## Solving for the biaxial strain in the (001) plane at which MnAlRu2 (Heusler) reaches a target density

Task: find the biaxial strain in the (001) plane that brings the density of MnAlRu2 (Heusler) to 9.284 g/cm³. The result may deviate by 0.010 g/cm³. We compute with PBEsol in VASP. We can run the calculation at -3, -2, -1 and 0 %, and at no other setting.

The first run is at −3 %. It gives 9.467 g/cm³. The value so far is too high. We know that stretching a crystal usually lowers its density. The next setting is therefore −1 %. It gives 9.282 g/cm³. This meets the target. The answer is −1 %, with 9.282 g/cm³. The search took two runs. Interpolated between runs, the exact target of 9.284 g/cm³ lies near −1.02 %.